A crystal with a minimum optical phonon frequency of 173 cm⁻¹ (tolerance 6 cm⁻¹) is sought among 10 crystals with the Heusler structure that contain tin. Each candidate is calculated in turn, using r2SCAN in VASP. The table below lists the mean nearest-neighbour distance for each candidate, as obtained in earlier calculations.

| candidate | mean nearest-neighbour distance (Å) |
|---|---|
| CuAu2Sn | 2.85 |
| TiCo2Sn | 2.62 |
| CuRh2Sn | 2.67 |
| ScPt2Sn | 2.85 |
| Co2CuSn | 2.54 |
| ZrFe2Sn | 2.68 |
| CuAg2Sn | 2.83 |
| TiFe2Sn | 2.60 |
| Ni2CuSn | 2.56 |
| CuPd2Sn | 2.72 |

Among crystals with the Heusler structure that contain tin, earlier results indicate that a larger mean nearest-neighbour distance mostly goes with a lower minimum optical phonon frequency. The choice of candidates was guided by this. For ScPt2Sn, taken first, the minimum optical phonon frequency is found to be 32 cm⁻¹. Since the result is too low, TiCo2Sn follows, its mean nearest-neighbour distance being smaller at 2.62 Å. It gives 211 cm⁻¹. Linear estimate: mean nearest-neighbour distance about 2.67 Å. The closest remaining candidate is CuRh2Sn, at 2.67 Å. Result: 171 cm⁻¹. With this result the search ends, since this crystal is the one being looked for.